The task: among 13 crystals that contain boron, find one with a formation energy of -1.004 eV/atom, give or take 0.050 eV/atom. Each candidate is calculated separately with PBE+D3(BJ), using the unnamed code. For each candidate, the mean nearest-neighbour distance is known from earlier calculations and is shown in the table.

```
candidate,structure,mean nearest-neighbour distance (Å)
InBAsN,P-6m2,2.01
AlB5N6,Amm2,1.47
AlB2P3,P-6m2,2.01
GaB3P2N2,Pmm2,1.61
B5SbP6,Amm2,1.90
GaB3P2N2,Imm2,1.71
AlBAs2,Amm2,2.08
AlB5PN5,Cm,1.52
B4PN3,Pmm2,1.51
InB3P2N2,Pmm2,1.64
AlBAsN,P-6m2,1.88
AlBP2,Imm2,2.06
InB3P2N2,Imm2,1.72
```

Earlier results for crystals that contain boron show that those with a larger mean nearest-neighbour distance mostly have a higher formation energy. We use this to guide the choice. Starting with AlBAsN, we get -0.167 eV/atom. Since the result exceeds the target, the next candidate has a smaller mean nearest-neighbour distance. This is AlB5N6 (1.47 Å), which gives -0.990 eV/atom. This crystal meets the target, and we have found it after two runs.